Which of these 12 crystals with the cubic Laves structure has a density of 13.775 g/cm³, within 0.500 g/cm³? I calculated the density one candidate at a time with SCAN in VASP. Each candidate's mean atomic mass is already available. The list:

```
candidate  mean atomic mass (u)
CaPd2                     84.31
CaAl2                     31.35
MgAl2                     26.09
LaAl2                     64.29
NbW2                     153.53
ZrV2                      64.37
Au2Pb                    200.38
CaPt2                    143.41
LaMg2                     62.51
ZrW2                     152.97
HfW2                     182.06
LaRu2                    113.68
```

Guide for the choice: in earlier results for crystals with the cubic Laves structure, those with a higher mean atomic mass mostly also have a higher density.

I started with NbW2, which gives a density of 14.875 g/cm³. The result is above the target, so the next candidate should have a lower mean atomic mass. CaPt2 has 143.41 u and comes out at 13.265 g/cm³. The result is below the target, so the next candidate should have a higher mean atomic mass. ZrW2 has 152.97 u and comes out at 13.970 g/cm³. So this crystal is the one, and no further candidates need checking.